Locating a crystal with a given density among crystals of three elements

For 15 crystals of three elements, a density of 5.56 g/cm³ is sought, within 0.20 g/cm³. One candidate at a time is calculated, using PBE+D3 in CP2K. Known values of mean atomic mass are given for all candidates in the following table.

| candidate | structure | mean atomic mass (u) |
|---|---|---|
| MgSiO3 | Imm2 | 20.08 |
| Zn5HgS6 | P3m1 | 59.99 |
| Ca2SnO4 | Pbam | 37.55 |
| GaIn2Sb3 | P3m1 | 110.77 |
| AlIn4As5 | I-4m2 | 86.09 |
| MgAuSn | half-Heusler | 113.33 |
| BaAu2O4 | I4_1/a | 85.04 |
| Ca5S4O | I4/mmm | 34.46 |
| BaSiGe | R3m | 79.35 |
| BaGeF6 | R-3m | 40.49 |
| SnPbCl6 | R3 | 67.33 |
| GePb3C2 | Imm2 | 119.71 |
| Ga3Sb2As | Imm2 | 87.94 |
| Ga3Sb2As | P3m1 | 87.94 |
| In4Te3S3 | Cm | 93.83 |

Among crystals of three elements, a higher mean atomic mass has mostly been found together with a higher density. The choice of candidates is guided by this.

The first candidate is Zn5HgS6. Its density comes out as 4.85 g/cm³. This is too low. So a crystal with a higher mean atomic mass is taken next: SnPbCl6, with 67.33 u. It gives 3.71 g/cm³. The result for SnPbCl6 moved away from the target. This goes against the rule of thumb. So the mean atomic mass is not all that counts. The search is continued. The next candidate, Ga3Sb2As (Imm2), has a higher mean atomic mass (87.94 u), as the last result was too low. It gives 5.31 g/cm³. The target is placed at a mean atomic mass of about 91.16 u by a straight line. The nearest candidate left is In4Te3S3, with 93.83 u. It gives 5.52 g/cm³. A value of 5.52 g/cm³ is found for In4Te3S3. This meets 5.56 g/cm³. All together, four runs were needed.